### Matching a wanted mean nearest-neighbour distance within crystals that contain niobium

Which of 10 crystals that contain niobium has a mean nearest-neighbour distance of 2.15 Å, within 0.02 Å? I worked through them one at a time with LDA calculations in SIESTA. Here are the candidates with their known mean atomic mass:

\begin{tabular}{lr}
\hline
candidate & mean atomic mass (u) \\
\hline
TaNbGe2 (P4/mmm) & 104.78 \\
Sc2TaNbO8 (P1) & 40.98 \\
Ca2NbFeO6 (P4/mmm) & 32.49 \\
Nb4N3 (I4/mmm) & 59.09 \\
Nb2VN3 (P-6m2) & 46.46 \\
Nb5SiC6 (P31m) & 47.06 \\
TaNbN2 (Pmm2) & 75.47 \\
KCaNbWO6 (F-43m) & 45.19 \\
NbMo3Se5S3 (Pm) & 72.65 \\
ScNbAs2 (P-6m2) & 71.93 \\
\hline
\end{tabular}

For crystals that contain niobium, earlier results show that those with a higher mean atomic mass mostly have a larger mean nearest-neighbour distance, so I used that to guide the choice. The first run, on NbMo3Se5S3, gives 2.45 Å. With the value too high, the next candidate is KCaNbWO6, with a lower mean atomic mass (45.19 u). It yields 2.11 Å. Linearly, the last two results point to a mean atomic mass of about 48.42 u. The nearest remaining crystal is Nb5SiC6 with 47.06 u. It comes out at 2.02 Å. That result for Nb5SiC6 goes against the trend, so the mean atomic mass alone doesn't decide it. I continued from this point. To bring the value up, Nb4N3 is chosen for its higher mean atomic mass (59.09 u). Result: 2.15 Å. That matches 2.15 Å, so this is the crystal I was after, found in four runs.